We are looking for a crystal among 13 crystals that contain tungsten whose shear modulus is 38 GPa to within 1 GPa. The shear modulus is calculated for one candidate after another, using rVV10 in the unnamed code.

Before starting, it helps to look at the mean nearest-neighbour distance of the candidates, which earlier calculations have already provided.

\begin{tabular}{lr}
\hline
candidate & mean nearest-neighbour distance (Å) \\
\hline
W3Te2S4 (P1) & 2.5105 \\
ZnWO4 (C2/c) & 1.8669 \\
WSe2 (P6\_3/mmc) & 2.5735 \\
WMoTe2S2 (P-6m2) & 2.6075 \\
WMoO6 (P2\_1/m) & 1.7911 \\
TaWS4 (P-6m2) & 2.4689 \\
WMoTeS3 (P2\_1/m) & 2.4877 \\
WMoTe4 (P-6m2) & 2.7666 \\
NbW3Se8 (P-6m2) & 2.5892 \\
WMoTe4 (Pmmn) & 2.7659 \\
WMoTe2S2 (Cm) & 2.5441 \\
W2Te3Se (P3m1) & 2.7079 \\
WTe2 (CdI2 type) & 2.7801 \\
\hline
\end{tabular}

Among crystals that contain tungsten, earlier results show that the shear modulus is mostly lower when the mean nearest-neighbour distance is larger. This guided which candidate we tried.

1. We begin the search with WMoO6 and obtain a shear modulus of 48 GPa.
2. That is too high. The next candidate should have a larger mean nearest-neighbour distance, so we choose TaWS4, with 2.4689 Å, and obtain 32 GPa.
3. Since we are below the target, we look for a smaller mean nearest-neighbour distance. For ZnWO4 it is 1.8669 Å, and the result is 38 GPa.

So this is the crystal that was sought, and the search ends at this point.